## Screening crystals that contain calcium for a target effective electron mass

Among 13 crystals that contain calcium, the aim is to find one with an effective electron mass of 0.19 mₑ, within 0.04 mₑ. The effective electron mass is calculated with PBE in CP2K 2026.2, one candidate at a time. Before these calculations, all structures had been relaxed with PBEsol.

For each candidate, earlier calculations provide the band gap. They are summarised below.

\begin{tabular}{lrr}
\hline
candidate & structure & band gap (eV) \\
\hline
BaCaTi2O6 & I-42m & 2.01 \\
Ca2ZrTiO6 & P4mm & 3.07 \\
CaInTlN2 & Cm & 0.31 \\
SrCa3O4 & R-3m & 3.47 \\
SrCaSn2O6 & I-42m & 1.97 \\
Sr3CaS4 & Pm-3m & 2.34 \\
CaAlPbBiO6 & F-43m & 0.36 \\
CaHfO2 & R3m & 0.42 \\
CsRbCa2Cl6 & P4/mmm & 5.31 \\
Sr2CaSn3O9 & P4/mmm & 1.27 \\
CaTe & rock salt & 1.40 \\
CaSn2PbO6 & P4mm & 1.17 \\
CaSc2ZrO6 & P2\_1/c & 3.28 \\
\hline
\end{tabular}

Among crystals that contain calcium, the band gap and the effective electron mass mostly rise together, according to earlier results. The search uses this relation. For the first candidate, CaTe, the effective electron mass is 0.33 mₑ. The target lies below this value. The next crystal should have a smaller band gap, and Sr2CaSn3O9, at 1.27 eV, is chosen. Its result is 0.19 mₑ. This crystal is therefore the one sought, and the search ends.